# Finding a target effective hole mass among crystals that contain germanium

The task here is to find, among 11 crystals that contain germanium, a crystal whose effective hole mass is 0.366 mₑ within 0.050 mₑ. Each candidate is calculated in turn with TPSS in VASP. The atomic positions and cell shapes had already been relaxed with r2SCAN before the present calculations. Earlier calculations provide the band gap of every candidate. These values are collected in the following table.

\begin{tabular}{lrr}
\hline
candidate & structure & band gap (eV) \\
\hline
ZrHfGe2O8 & P2 & 3.30 \\
Hf3Ge3N8 & P-6 & 1.70 \\
Mg4SiGeO8 & P3m1 & 4.24 \\
Si4GeC & C222\_1 & 0.39 \\
Hf2GeO6 & P-3m1 & 2.38 \\
Ge4SnTe2S3 & R3m & 0.36 \\
SiGeO4 & I4\_1md & 3.39 \\
Ge4Se7S & C2 & 1.86 \\
GeSn3O8 & Immm & 1.18 \\
Si2GeSnO8 & Imm2 & 2.92 \\
Si7GeC8 & Cm & 2.11 \\
\hline
\end{tabular}

The search is guided by a trend seen in earlier results for crystals that contain germanium, namely that those with a larger band gap mostly also have a larger effective hole mass.

For SiGeO4, the first candidate, the calculation yields 1.246 mₑ. Too high. Following the rule of thumb, we move to a smaller band gap and calculate Si7GeC8 (2.11 eV), which gives 0.700 mₑ. If the value changed linearly with the band gap, the target would lie at about 1.33 eV. Of the candidates still open, GeSn3O8 (1.18 eV) is the closest, and it gives 1.375 mₑ. For GeSn3O8 the value has moved the wrong way, although the band gap suggested otherwise. This is a reminder that the band gap is only a rough guide, and the search continues. We are above the target, so a crystal with a smaller band gap comes next. For Ge4SnTe2S3, with 0.36 eV, the value is 0.395 mₑ. This value lies within the tolerance of the target, so this crystal is the one we were looking for.